Among 12 crystals of three elements, which one has a mean nearest-neighbour distance of 2.45 Å (within 0.03 Å)? We compute candidates singly with PBEsol in VASP 6.6.1.

We start from the known mean atomic mass of all candidates:

| candidate | structure | mean atomic mass (u) |
|---|---|---|
| Mg3ZnO4 | P-6m2 | 25 |
| Hf2CrN3 | Immm | 75 |
| VWN2 | Pmm2 | 66 |
| BaMn2P2 | I4/mmm | 62 |
| PdPtTe4 | P2_1/c | 135 |
| V10Si3Pb3 | P-62m | 76 |
| MgSnAs2 | R3m | 73 |
| NbReW2 | P4mm | 162 |
| Si5Sn3C4 | P3m1 | 45 |
| Cu2AgSn2 | C2/m | 94 |
| CeAg2P2 | P4/nmm | 84 |
| MgCd2Se3 | I-4m2 | 81 |

Earlier results for crystals of three elements show that those with a higher mean atomic mass mostly have a larger mean nearest-neighbour distance. We use this to guide the choice. A first calculation for MgCd2Se3 yields 2.60 Å. Too high, so we turn to a lower mean atomic mass and pick VWN2 (66 u). The result is 2.11 Å. A linear estimate from the last two results suggests a mean atomic mass of roughly 76 u. The closest remaining candidate is V10Si3Pb3 (76 u), which yields 2.44 Å. The result satisfies the target 2.45 Å, so the search ends here. It takes three runs.